**Which biaxial strain in the (001) plane gives SnPbO2 (P4/nmm) the wanted density**

I looked for the biaxial strain in the (001) plane at which the density of SnPbO2 (P4/nmm) comes to 7.50 g/cm³, within 0.01 g/cm³, using PBE+D3(BJ) in SIESTA. Settings other than -1.6, -0.8, 0, +0.8 and +1.6 % cannot be run.

At 0 %, the first run gives 7.57 g/cm³. The value so far is too high. Since stretching a crystal usually lowers its density, the next run was +0.8 %, which gave 7.55 g/cm³. The value moved toward the target but did not reach it. At +1.6 %, further along, it is 7.49 g/cm³. That is within the tolerance of the target, so the search ends here. By interpolation, the exact target of 7.50 g/cm³ lies at about +1.467 %.